**On the biaxial strain in the (001) plane required for a given volume per atom of TiTaNbC3 (I4mm)**

For TiTaNbC3 (I4mm), the biaxial strain in the (001) plane is sought at which the volume per atom equals 10.930 Å³ within a tolerance of 0.030 Å³. The calculations are done with PBEsol in CP2K 2026.2. Only the settings -1.6, -0.8, 0, +0.8 and +1.6 % are available for the runs.

The initial calculation at 0 % yields 10.635 Å³.

It is known that stretching a crystal usually gives it more volume. As the value so far is too low, the next setting lies on the side this indicates, and the run at +1.6 % gives 10.916 Å³.

This lies within the tolerance of the target value, and no further runs are needed.